### Which of the crystals that contain boron meets a target band gap?

This study searches 8 crystals that contain boron for a band gap of 1.2 eV within 0.2 eV. Each candidate is evaluated in turn with HSE06 as implemented in VASP 6.6.1. The calculations employ structures relaxed in advance with rev-vdW-DF2. For each candidate, the mean atomic mass is available in advance and is shown below.

| candidate | structure | mean atomic mass (u) |
|---|---|---|
| BN | zinc blende | 12.41 |
| BN | P-6m2 | 12.41 |
| BAs | P-6m2 | 42.87 |
| B3P2N | Cmcm | 18.06 |
| BSb | Fmm2 | 66.28 |
| BSb | P-6m2 | 66.28 |
| BP | P-6m2 | 20.89 |
| AlBN2 | P-62m | 16.45 |

The choice of candidates is guided by the observation, from earlier results for crystals that contain boron, that a higher mean atomic mass tends to coincide with a smaller band gap. The search starts with BN (P-6m2), yielding 5.7 eV. The result is above the target, so BSb (Fmm2), with a higher mean atomic mass of 66.28 u, is calculated next and gives 0.0 eV. The result is below the target, so BAs, with a lower mean atomic mass of 42.87 u, is calculated next and gives 0.9 eV. With the value too low, a lower mean atomic mass is sought, and BP (20.89 u) is selected. It returns 1.1 eV. The target is reproduced within the tolerance, and this crystal is accordingly selected.